Shear strain between [110] and [001] as a route to a target density of states near the Fermi level in HfNbPb2O6 (P4/mmm)

At what shear strain between [110] and [001] does the density of states near the Fermi level of HfNbPb2O6 (P4/mmm) reach 0.318 states/eV per atom within 0.005 states/eV per atom? Runs with PBE in VASP settle this. Calculations are available only at 0, +2.25, +4.5 and +6.75 %, so the answer must be chosen from these settings.

A first calculation at +2.25 % yields 0.356 states/eV per atom. With the value above the target and no slope available from one run, a second run is made at +4.5 %, giving 0.330 states/eV per atom. The change was in the right direction yet fell short, and +6.75 % is tried next, with 0.304 states/eV per atom as the result. The target of 0.318 states/eV per atom falls between the results for the neighbouring settings +4.5 % and +6.75 %, yet both miss it by more than the tolerance. The nearest result is 0.330 states/eV per atom for +4.5 %. Linear interpolation places the target at about +5.5 %.